Among 12 crystals that contain nitrogen, we seek one with a shear modulus of 50 GPa to within 6 GPa, calculating the shear modulus with PET-OMAD-S in UPET 0.3.1 for one candidate at a time.

The formation energy of each candidate, known from earlier calculations, is listed below.

| candidate | formation energy (eV/atom) |
|---|---|
| GaBN2 (P3m1) | −0.58 |
| B2PN (P-4m2) | −0.38 |
| CsAu3IN (P3m1) | 0.10 |
| YGa2N3 (P-3m1) | −0.63 |
| TaNbN2 (Amm2) | −1.36 |
| ZrHfN2 (Pmmn) | −1.93 |
| GaInN2 (P-4m2) | −0.26 |
| ZrW3N4 (Pm-3m) | −0.41 |
| WMoN2 (P-3m1) | −0.51 |
| Hf4TiN5 (C2/m) | −1.93 |
| ScAlGaN3 (I4mm) | −1.14 |
| Ga3InAsN3 (P3m1) | −0.17 |

Previous results for crystals that contain nitrogen reveal an inverse correlation: those with a higher formation energy mostly exhibit a lower shear modulus. This informs the order of evaluation. TaNbN2 is calculated first and gives 196 GPa. Since the result lies above the target, the next candidate should have a higher formation energy. The choice is CsAu3IN (0.10 eV/atom), giving 6 GPa. A straight line through the last two results places the target at a formation energy of about −0.24 eV/atom. Of the remaining candidates, GaInN2 (−0.26 eV/atom) comes closest and gives 70 GPa. A linear estimate based on the two latest results gives a formation energy of about −0.15 eV/atom. The closest remaining crystal, Ga3InAsN3 (−0.17 eV/atom), yields 48 GPa. The result agrees with 50 GPa within the tolerance, so this crystal is the one sought.